A worked example: share of Ag replaced by Pd and the longitudinal speed of sound of Ag (fcc)

Here we search for one setting. What share of Ag replaced by Pd brings the longitudinal speed of sound of Ag (fcc) to 4.21 km/s? We accept any result within 0.04 km/s. The runs use UPET with PET-MAD-S 1.6. The answer must come from the settings we can actually run. Those are 0, 25, 50, 75 and 100 %, and only those.

Run one, at 50 %, gives 4.00 km/s. Too low. We need a second point to see which way the value moves. At 0 % it is 3.48 km/s. Draw a straight line through the last two runs. It reaches the target at about 70 %. The nearest available setting is 75 %. It gives 4.24 km/s. That is within the tolerance, so the search ends.

Here is the full list of runs. The order is the order of calculation.

```
share replaced (%),longitudinal speed of sound (km/s)
50,4.00
0,3.48
75,4.24
```